Setting the biaxial strain in the (001) plane to match a wanted mean nearest-neighbour distance for AlFe2B2 (Cmmm)

Goal of this workflow: a mean nearest-neighbour distance of 2.0195 Å (within 0.0020 Å) for AlFe2B2 (Cmmm), reached by adjusting the biaxial strain in the (001) plane. Each run is a PBE calculation in VASP. The set of settings that can be run is fixed to -1.6, -0.8, 0, +0.8 and +1.6 %.

We start at 0 % and get 2.0109 Å. We know that stretching a crystal usually moves its atoms apart. With the current value too low, the workflow steps to +0.8 % and obtains 2.0208 Å.

That is close enough to 2.0195 Å, and the search ends after two runs. An interpolation between the calculated points puts exactly 2.0195 Å at around +0.695 %.